Here I look among 8 crystals with the fluorite structure that contain silicon for one with a maximum zone-centre phonon frequency without LO shift of 310.05 cm⁻¹ within 3.00 cm⁻¹, calculating each candidate in turn with PET-OMat-S in UPET 0.3.1. The table below shows the volume per atom for every candidate, taken from earlier calculations.

```
candidate  volume per atom (Å³)
CoSi2                    12.812
PdSi2                    16.273
RuSi2                    15.256
NiSi2                    13.335
PtSi2                    16.552
CrSi2                    14.878
SiGe2                    19.445
TiSi2                    17.446
```

I choose using a trend from earlier results for crystals with the fluorite structure that contain silicon: where the volume per atom is larger, the maximum zone-centre phonon frequency without LO shift is mostly lower. The first candidate is RuSi2. Its maximum zone-centre phonon frequency without LO shift is 289.80 cm⁻¹. Too low. I move to a smaller volume per atom and choose CrSi2 (14.878 Å³), which gives 308.96 cm⁻¹. This is the crystal I was looking for, found after two runs.